Searching crystals that contain tin for a crystal with a target minimum direct gap

Among 16 crystals that contain tin, I searched for one whose minimum direct gap is 0.70 eV to within 0.10 eV. Each candidate was calculated separately with TASK in GPAW. The crystal structures were relaxed beforehand with PBE.

The table below lists the mean atomic mass of each candidate, which was already known.

```
candidate	mean atomic mass (u)
HfSnO4 (Cmmm)	60
CdSnSe2 (P3m1)	97
Ge2Sn2Te3S (Cm)	100
SnO2 (P4_2/nmc)	50
SnO2 (Pa-3)	50
SiSnC2 (P3m1)	43
GeSnO4 (Cmmm)	43
SnPbO3 (cubic perovskite)	75
CaHgSnSe3 (P-6)	99
SnC (P3m1)	65
SrMg2SnH8 (P-3m1)	22
Ba2TiSnO6 (Fm-3m)	54
Ge3Sn2Te5 (Cm)	109
SiSn (C2/c)	73
GeSn2Te2Se (P3m1)	107
Zr3Sn3N8 (R3)	53
```

Earlier results for crystals that contain tin link the two properties: a higher mean atomic mass mostly means a smaller minimum direct gap. I pick the candidate accordingly.

I began with HfSnO4, whose minimum direct gap I calculated as 3.66 eV.

The result is above the target. Next came Ge3Sn2Te5, with a higher mean atomic mass of 109 u, which gave 0.76 eV.

This is the crystal the search was meant to find, and no further candidates need checking.